The share of O replaced by Se at which ZnO (P4_2/mnm) reaches a desired lattice parameter a

At which share of O replaced by Se does the lattice parameter a of ZnO (P4_2/mnm) reach 6.0051 Å, within 0.0700 Å? Calculations with SevenNet-l3i5 in SevenNet 0.13.0 answer this. We can compute the crystal only at 0, 25, 50, 75 and 100 %.

The first run, at 75 %, gives 6.6371 Å.

We are above the target but cannot yet tell which way to move, so the next run uses 100 % and returns 6.9779 Å.

Fitting a straight line to the last two runs, we expect the target at about 29 %. The run at 25 %, the nearest setting, returns 5.9846 Å.

That meets the target of 6.0051 Å within the tolerance, so no further runs are needed.

The table below lists every run described above, in the order we carried them out.

| share replaced (%) | a (Å) |
|---|---|
| 75 | 6.6371 |
| 100 | 6.9779 |
| 25 | 5.9846 |